## Finding the biaxial strain in the (100) plane at which Co2NiPt (Amm2) reaches a target volume per atom

Sought: the biaxial strain in the (100) plane that brings the volume per atom of Co2NiPt (Amm2) to 11.01 Å³, within 0.03 Å³. Each run uses PBEsol in Quantum ESPRESSO. The available settings are -4.5, -3, -1.5 and 0 %. No other setting can be run.

A first run at 0 % yields 11.67 Å³. It is known that stretching a crystal usually gives it more volume. Because the current value is too high, the next run used -3 % and obtained 11.23 Å³.

The last two runs, joined by a straight line, point to about -4.5 %. At -4.5 %, the nearest available setting, the result is 11.00 Å³. That result is within the tolerance, and the search stops after three runs.

All runs are collected in the following table in the order they were carried out.

| strain (%) | volume per atom (Å³) |
|---|---|
| 0 | 11.67 |
| -3 | 11.23 |
| -4.5 | 11.00 |